**Matching a target minimum direct gap within crystals that contain hafnium**

This search covers 12 crystals that contain hafnium. The target minimum direct gap is 1.41 eV, within 0.10 eV. Candidates are calculated one after the other with r2SCAN in VASP.

Table: mean nearest-neighbour distance for each candidate, from earlier calculations.

```
candidate              mean nearest-neighbour distance (Å)
BaSrHfTiO6 (F-43m)                                  2.1635
SrHfAl2O6 (P4/mmm)                                  1.9714
Hf2TiSnO8 (I-42m)                                   1.9711
HfSi2GeO8 (Pm)                                      1.8322
Rb2HfI6 (Fm-3m)                                     3.1271
ZrHf3O8 (Pm-3m)                                     2.1835
NaHf2BiO6 (Fm-3m)                                   2.2045
Mg2HfGeO6 (Cc)                                      1.8616
SrHfFe2O6 (R3)                                      2.0118
HfRhAs (half-Heusler)                               2.6138
BaHfP2O8 (P-3m1)                                    1.6853
Sr3HfPb2O9 (Cmmm)                                   2.2152
```

Guide for the search: in earlier results for crystals that contain hafnium, the minimum direct gap is mostly smaller where the mean nearest-neighbour distance is larger. Run 1 is for SrHfAl2O6. It gives 3.21 eV. The last result is too high, so the search moves to a larger mean nearest-neighbour distance. HfRhAs (2.6138 Å) gives 0.69 eV. Below the target. Next candidate: Sr3HfPb2O9, with a smaller mean nearest-neighbour distance of 2.2152 Å. Result: 1.15 eV. Too low. So the next candidate has a smaller mean nearest-neighbour distance. This is BaSrHfTiO6, at 2.1635 Å. Result: 2.91 eV. This is too high. The next choice is NaHf2BiO6, whose mean nearest-neighbour distance is larger, at 2.2045 Å. It gives 1.41 eV. This is the crystal we were looking for. No further candidate is needed.